A target formation energy among crystals that contain niobium

Among 10 crystals that contain niobium, we look for one with a formation energy of 0.2186 eV/atom within 0.0500 eV/atom, calculating the formation energy with PBE in VASP for one candidate at a time. The table below lists the known mean atomic mass of every candidate.

```
candidate          mean atomic mass (u)
Nb4Pt3P8 (P-4m2)                   80.3
Na2Nb2S3O3 (R3)                    37.6
Nb3V3Fe2 (R3m)                     67.9
Nb2Cr4Ge5 (Ibam)                   68.8
Nb3Mn3Al2 (R3m)                    62.2
Nb8FeCoSi2 (P422)                  76.2
NbMo (P4/mmm)                      94.4
Nb2VC3 (Immm)                      45.5
NbMnAs2 (P-3m1)                    74.4
NbAg2BiO6 (R-3)                    61.4
```

Earlier results establish a rule that holds for crystals that contain niobium: the mean atomic mass and the formation energy mostly rise together. This rule steers the search.

Our first calculation, for NbMnAs2, gives a formation energy of -0.4267 eV/atom.

We continue with NbMo, whose mean atomic mass is higher at 94.4 u, because the last result is too low. This yields 0.1917 eV/atom.

The result matches the target within the tolerance, which identifies this crystal as the one sought.